Using PBE in GPAW 26.7.0, I calculate the ionisation energy of one candidate at a time, looking among 13 films that contain tin for a value of 4.638 eV within 0.100 eV.

Known band gaps from earlier calculations, one per candidate:

\begin{tabular}{lrrr}
\hline
candidate & crystal structure & film & band gap (eV) \\
\hline
Sn2Sb2Se5(010) & Cm & 5.9 Å & 1.154 \\
Si2Ge3Sn(010) & Imm2 & 6.1 Å, H-capped & 0.867 \\
SnCO4(100) & I-4 & 9.7 Å & 2.038 \\
GeSn2C(11-20) & R3m & 7.9 Å & 0.184 \\
Sr2HfSnO6(100) & I4/m & 5.8 Å & 2.853 \\
GeSnTeSe(11-20) & R3m & 6.3 Å & 0.537 \\
MgSnN2(11-20) & P3m1 & 6.9 Å & 0.432 \\
TiSnS4(110) & Imma & 7.6 Å & 0.626 \\
MgSn2O3(010) & P2\_1/m & 4.0 Å & 2.431 \\
Si5Sn(11-20) & P3m1 & 4.0 Å, H-capped & 2.060 \\
Si3Sn(11-20) & R3m & 10.2 Å, H-capped & 1.028 \\
CdMoSnO6(11-20) & P312 & 5.3 Å & 2.457 \\
ZnSnO3(001) & C2/m & 6.0 Å & 1.853 \\
\hline
\end{tabular}

For films that contain tin, earlier results show band gap and ionisation energy mostly rising together: a larger band gap usually means a higher ionisation energy. I pick candidates accordingly. I start with CdMoSnO6(11-20), which gives 7.474 eV. Too high. I pick GeSnTeSe(11-20), with a smaller band gap of 0.537 eV, and get 4.713 eV. The result is close enough to 4.638 eV. I take this crystal as the answer.